A target volume per atom among crystals that contain bismuth

Among 11 crystals that contain bismuth, the aim is to find one with a volume per atom of 29.0 Å³, within 0.7 Å³, by calculating the volume per atom with PBEsol in VASP for one candidate after another.

Already known for each candidate is the mean atomic mass, given in the following table.

```
candidate          mean atomic mass (u)
BiSbS3 (C2)                       85.38
Ag2AuBi (P-6m2)                  155.42
AlFe4Pd2Bi (R3m)                  84.02
Sc2NiBiO6 (R3)                    45.36
NaBi3 (P6_3/mmc)                 162.48
Mg2NbBiN4 (I-4m2)                 50.82
AgBiF4 (Pmn2_1)                   65.47
ScAg2BiS4 (P2/m)                  74.74
CoSnBi2O6 (R3)                    69.16
Co2AuBiO4 (C2/m)                  73.48
HgBi2 (Fmmm)                     206.18
```

Among crystals that contain bismuth, a higher mean atomic mass has mostly gone with a larger volume per atom in earlier results, and this guides the search.

The first candidate is ScAg2BiS4, and its volume per atom comes out as 20.0 Å³.

With the result below the target, Ag2AuBi is chosen for its higher mean atomic mass of 155.42 u. It gives 20.4 Å³.

Too low a result calls for a higher mean atomic mass, and HgBi2, with 206.18 u, gives 29.4 Å³.

The crystal thus meets the target within the tolerance, and the search ended.